Locating the biaxial strain in the (0001) plane at which MgZnSn2O6 (R3) attains a target band gap

Calculations with PBE, performed in GPAW, are used to determine the biaxial strain in the (0001) plane at which the band gap of MgZnSn2O6 (R3) equals 1.861 eV to within 0.030 eV. Structural relaxation was carried out beforehand with a different method, PBEsol. Within this study, a crystal can be evaluated at -2.4, -1.2, 0, +1.2 and +2.4 % only.

The search begins at 0 %, where the result is 2.037 eV. The result lies above the target. To establish which way to proceed, the calculation is repeated at −2.4 %, with the result 2.228 eV. A straight line through the last two results reaches the target at about +2.2 %. The nearest available setting, +2.4 %, gives 1.765 eV. The last two results, joined by a straight line, point to about +1.4 %. Calculation at the nearest available setting, +1.2 %, returns 1.913 eV. Although 1.861 eV lies between the results for +1.2 % and +2.4 %, which are adjacent among the available settings, neither result falls within the tolerance. Of the two, +1.2 % comes closest, with 1.913 eV. Interpolating linearly gives an estimate of about +1.6 %.